Our question: at what share of Bi replaced by As does the lattice parameter c of Bi (R-3m) reach 12.0921 Å, within 0.0200 Å? We answer it with r2SCAN+D3(BJ) calculations in VASP 6.6.1. The answer must come from the settings we can actually run. Those are 0, 12.5, 62.5 and 100 %, and only those.

Run one, at 62.5 %, gives 11.0587 Å. Too low. We need a second point to see which way the value moves. At 100 % it is 10.5936 Å. That step made things worse. We switch to the other side and test 12.5 %. It returns 12.0496 Å. We moved toward the target but stopped short. The next run is at 0 %, further on. The result is 12.0984 Å. This is within the tolerance, and the search ends. In total we made four runs.

Here is the full list of runs. The order is the order of calculation.

```
share replaced (%)    c (Å)
62.5                11.0587
100                 10.5936
12.5                12.0496
0                   12.0984
```